**Selecting from crystals of space group Imm2 by effective hole mass**

Problem: which of the 16 crystals of space group Imm2 has an effective hole mass of 0.53 mₑ, to within 0.06 mₑ? The effective hole mass is calculated with r2SCAN in VASP, one candidate at a time.

For reference, earlier calculations provide the band gap of every candidate:

| candidate | band gap (eV) |
|---|---|
| Al2InSb3 | 1.264 |
| YAl3InN5 | 1.909 |
| Mg4Cd3O7 | 1.689 |
| Zn7SeS6 | 2.390 |
| Si2Ge3Sn | 0.472 |
| SiGe9 | 0.540 |
| Hf2SiGeO8 | 3.156 |
| Si3Ge2 | 0.591 |
| AlGa6Sb7 | 0.575 |
| Al3Ga2Sb4As | 0.855 |
| AlB3P2N2 | 1.199 |
| Al2GaSb3 | 1.052 |
| AlGaIn3P5 | 1.563 |
| YGa3InN5 | 1.209 |
| Sc3AlN4 | 1.259 |
| LaSc3O6 | 4.144 |

Earlier results for crystals of space group Imm2 show that those with a larger band gap mostly have a larger effective hole mass. This guides the choice.

1. We begin with Si3Ge2, which gives 0.18 mₑ.
2. Too low. We therefore take Al2InSb3, whose band gap is larger (1.264 eV), and obtain 0.17 mₑ.
3. For Al2InSb3 the value moved the wrong way, so the band gap is clearly not the only factor. The search carries on. Since the value falls short of the target, we choose a larger band gap: YAl3InN5 (1.909 eV), which gives 0.49 mₑ.

That is close enough to the target, so this crystal is the answer.